Protocol: finding a chosen band gap within a set of crystals of three elements

Which of 10 crystals of three elements has a band gap of 1.13 eV, within 0.07 eV? The band gap is calculated for one candidate at a time with PBE in CP2K 2026.2. All calculations start from structures that were relaxed earlier with r2SCAN. Known values of the mean atomic mass for the candidates are as follows.

```
candidate  structure  mean atomic mass (u)
ZrWTe4            Pc                   131
CdSnO3           R-3                    56
TaMo3N4         P2/m                    66
Al2SiO5         C2/c                    20
VCrO4           Cmcm                    28
TaAlO4          Cmmm                    45
Sr2CdPt2        Immm                   136
PdPtSi2       Pmn2_1                    89
ScIn2N3       Cmc2_1                    53
Na2PdC2        P-3m1                    35
```

Earlier results for crystals of three elements show that those with a higher mean atomic mass mostly have a smaller band gap. This guides the choice of the next candidate.

ScIn2N3 is calculated first, and its band gap is 1.58 eV.

Because the last result exceeds the target, TaMo3N4 is taken next for its higher mean atomic mass of 66 u. Its result is 0.00 eV.

Assuming a linear relation through the last two results, the target corresponds to a mean atomic mass of about 57 u. The remaining candidate closest to this is CdSnO3, with a mean atomic mass of 56 u, and it yields 1.14 eV.

The deviation is within the tolerance. The crystal sought has therefore been found after three runs.